The target is a density of 5.685 g/cm³, within 0.100 g/cm³, among 12 crystals that contain antimony. Each candidate is calculated separately with WC in SIESTA.

Known values of mean atomic mass for the candidates:

| candidate | mean atomic mass (u) |
|---|---|
| AlGaIn6Sb6P2 (Imm2) | 98.63 |
| GeBiSbTe4 (I-4m2) | 130.54 |
| Nb4Sb2O (P-6m2) | 90.16 |
| AlGa7Sb3As5 (Cm) | 78.43 |
| PtSb2 (Pa-3) | 146.20 |
| CrSb2 (Pnn2) | 98.51 |
| Al2Ga3Sb3As2 (Cm) | 77.83 |
| MoSb2 (Pnnm) | 113.16 |
| In4Sb3As (Amm2) | 112.44 |
| Ca3Ag3SbAsP (P-6) | 74.61 |
| ZnSnSb2 (I-42d) | 106.90 |
| In4Sb3N (P-4m2) | 104.82 |

For crystals that contain antimony, earlier results link a higher mean atomic mass to a higher density in most cases, which guides the choice of candidate. The search starts with Nb4Sb2O: 8.081 g/cm³. This is more than the target, which points toward a lower mean atomic mass. Ca3Ag3SbAsP, with 74.61 u, gives 5.754 g/cm³. This is the crystal that was looked for, and the search ends.